This section searches 10 crystals of space group R3m that contain sulfur for a crystal with a band gap of 1.62 eV, allowing a deviation of 0.10 eV. Calculations with HSE06 in the unnamed plane-wave code are carried out for one candidate after another. All structures had first been relaxed using r2SCAN, and these calculations start from the relaxed geometries. For all candidates, the mean atomic mass is available in advance, as shown below.

<table>
<tr><th>candidate</th><th>mean atomic mass (u)</th></tr>
<tr><td>AuCSN</td><td>64</td></tr>
<tr><td>Zn2CdHgS4</td><td>72</td></tr>
<tr><td>Zn5Se4S</td><td>67</td></tr>
<tr><td>Cd2TeS</td><td>96</td></tr>
<tr><td>Hg2TeS</td><td>140</td></tr>
<tr><td>Cd5Se4S</td><td>91</td></tr>
<tr><td>Zn2TeS</td><td>73</td></tr>
<tr><td>AgGePS</td><td>61</td></tr>
<tr><td>AgCSN</td><td>41</td></tr>
<tr><td>Hg5Se4S</td><td>135</td></tr>
</table>

In earlier results for crystals of space group R3m that contain sulfur, those with a higher mean atomic mass mostly had a smaller band gap. The search relies on this trend when choosing candidates.

The first calculation is made for AuCSN and yields 2.19 eV. The result lies above the target, so the search turns to Zn2TeS, whose mean atomic mass of 73 u is higher. Its calculated value is 1.27 eV. From the last two results, a linear estimate puts the target at a mean atomic mass of about 70 u. The best match among the remaining candidates is Zn2CdHgS4, with 72 u. It gives 1.65 eV. This crystal meets the target of 1.62 eV within the tolerance, and the search ends after three runs.